For ScGeSnSbSe5 (P3m1), the biaxial strain in the (0001) plane was sought at which the calculated mean nearest-neighbour distance equals 2.808 Å within 0.002 Å. All runs used rVV10 in the unnamed plane-wave code. Only the settings -2, -1, 0, +1 and +2 % were accessible in the calculations.

The search begins at 0 %, where the result is 2.818 Å. Given that stretching a crystal usually moves its atoms apart, and that the value so far is too high, the next setting is -1 %. It gives 2.808 Å. The result meets the target of 2.808 Å within the tolerance, which ends the search.